The lattice parameter c of MgZn2O3 (Cm) should come to 8.328 Å (tolerance 0.030 Å). The share of Zn replaced by Cd is varied, and each setting is calculated with MACE-MPA-0 in MACE. Runs can be done only at 0, 25, 50, 75 and 100 %.

The first setting tried is 75 %, which gives 8.124 Å.

Too low so far, and one run does not show which way to go. A second run at 100 % gives 8.324 Å.

That is within the tolerance of the target, so the search stops here.